**Finding the biaxial strain in the (0001) plane at which Co6Cu (R-3m) attains a chosen volume per atom**

I sought the biaxial strain in the (0001) plane at which the volume per atom of Co6Cu (R-3m) reaches 10.66 Å³ within 0.03 Å³, using CHGNet 0.3.0 calculations in the chgnet package. Calculations can be carried out only at the following settings: -2, -1, 0, +1 and +2 %.

The initial calculation at 0 % resulted in 10.98 Å³.

Given that stretching a crystal usually gives it more volume, and that the value so far was too high, the appropriate next setting was −1 %. At this setting I found 10.82 Å³.

A straight line through the last two runs reaches the target at about −2.0 %. The nearest available setting is −2 %, which gave 10.65 Å³.

This lies within the tolerance around the target of 10.66 Å³, so I ended the search after three runs.